Which of 11 crystals that contain tin reaches an effective hole mass of 1.661 mₑ, within 0.100 mₑ? To answer this, I computed the effective hole mass of one candidate at a time with PBE in VASP.

From earlier calculations, I compiled the minimum direct gap of all candidates, as listed below.

```
candidate,structure,minimum direct gap (eV)
Ba4Sn5PbO15,P4/mmm,1.04
ZrHfSn2O8,C2/m,2.08
Sn2Pb4Sb2O13,Imm2,1.76
Si9Sn,I-4m2,0.30
MgSnBi2O6,Cm,3.13
Ge2SnTe2Se,P3m1,0.55
Cs2Sn2I3Cl3,P-4m2,0.76
Mg2SiSnN4,I-4,2.32
MgGeSn2N4,C2,0.90
Mg4GeSnO8,P3m1,2.56
SnPbB2O6,R-3,3.69
```

I chose candidates using a trend seen in earlier results for crystals that contain tin: those with a larger minimum direct gap mostly also have a larger effective hole mass. I began with Ge2SnTe2Se and found an effective hole mass of 0.201 mₑ. Since the result is below the target, the next candidate was Sn2Pb4Sb2O13, with a larger minimum direct gap of 1.76 eV. This gave 3.190 mₑ. Drawing a straight line through the two most recent points, I expect the target at a minimum direct gap of roughly 1.14 eV. I therefore calculated Ba4Sn5PbO15, whose minimum direct gap of 1.04 eV is the closest left, and obtained 1.665 mₑ. This matches the target of 1.661 mₑ within the tolerance, so the search ended here after three runs.